Calculations with PBE in the unnamed plane-wave code search 10 crystals of space group P6/mmm for a volume per atom of 13.1 Å³, within 0.7 Å³. One candidate is calculated at a time. The mean atomic mass is already available for each candidate. It is shown in the table.

| candidate | mean atomic mass (u) |
|---|---|
| SrTa2O2 | 96.30 |
| TaSi2 | 79.04 |
| BaMg2N2 | 42.79 |
| HfF5 | 45.58 |
| BaBi2O3 | 100.55 |
| Sn2Pb | 148.21 |
| ZrC4 | 27.85 |
| GaH | 35.37 |
| Si2Bi2S | 101.24 |
| VSi2 | 35.70 |

Earlier results for crystals of space group P6/mmm suggest a rule. A higher mean atomic mass mostly comes with a larger volume per atom. Candidates were chosen with this in mind.

The search begins with Sn2Pb, which gives 29.9 Å³.

This is too high. A crystal with a lower mean atomic mass is next. This is TaSi2, with a mean atomic mass of 79.04 u. It gives 14.9 Å³.

The value is too high. The search moves to a lower mean atomic mass. HfF5, with 45.58 u, gives 13.5 Å³.

This is the crystal that was looked for. No further crystals were checked.